Among 11 crystals of space group P-3m1, one with an elastic constant C13 of 124.6 GPa, within 5.0 GPa, is to be found. Candidates are calculated one at a time with PBEsol in the unnamed plane-wave code. Known volume per atom of the candidates, from previous calculations:

| candidate | volume per atom (Å³) |
|---|---|
| TaMo2 | 16.0 |
| Y2Se3 | 25.8 |
| Y2O3 | 13.3 |
| Cd3SeS2 | 20.5 |
| NiPdSn2 | 18.2 |
| AlCu2Ru | 12.7 |
| CdPb2SeS2 | 24.4 |
| SrCa2F6 | 14.2 |
| Y2S3 | 22.6 |
| ScGa2InO6 | 11.2 |
| TiTaN2 | 10.1 |

Among crystals of space group P-3m1, a larger volume per atom has mostly gone with a lower elastic constant C13 in earlier results. The choice is guided by this.

First candidate: CdPb2SeS2. Result: 50.7 GPa. Too low. Next comes TaMo2, whose volume per atom is smaller (16.0 Å³). Result: 201.1 GPa. A straight line through the last two points meets the target at a volume per atom of about 20.3 Å³. Cd3SeS2 is taken as nearest, at 20.5 Å³, and gives 58.5 GPa. A linear estimate from the last two results places the target near a volume per atom of 18.4 Å³. The closest remaining candidate, NiPdSn2 at 18.2 Å³, gives 96.8 GPa. The search is closed with no result. The results and the guiding rule place the volume per atom of the wanted crystal between 16.0 Å³ and 18.2 Å³. None of the candidates not yet tried has a volume per atom in that range. The closest was NiPdSn2, with 96.8 GPa.